### Finding the pressure that gives TiNiSi2Ge2 (C2) a desired volume per atom

We want to find the pressure at which TiNiSi2Ge2 (C2) has a volume per atom of 13.22 Å³, to within 0.08 Å³, using LDA calculations in CP2K 2026.2. Calculations are available only at the following settings: 0, 5, 10 and 20 GPa.

The first run, at 0 GPa, gives 13.81 Å³. With the result too high, we can rely on a simple physical fact: pressure lowers the volume per atom. The setting that this suggests next is 5 GPa, and it gives 13.27 Å³. This is within the tolerance, so the search ends here after two runs.